**La2SbTe3 (P4/nmm): matching a target lattice parameter a through the share of Te replaced by P**

The task was to find the share of Te replaced by P that brought the lattice parameter a of La2SbTe3 (P4/nmm) to 4.40 Å, within 0.01 Å. Each run was a PET-MAD-S 1.6 calculation done in UPET. We restricted ourselves to 0, 4.17, 8.33 and 16.67 %, because no calculations could be carried out at any other setting.

Our first run was at 8.33 %. It gave 4.46 Å. We were above the target and did not yet know the direction, so we tested 16.67 %. The result was 4.41 Å. That was close enough, and the search ended here.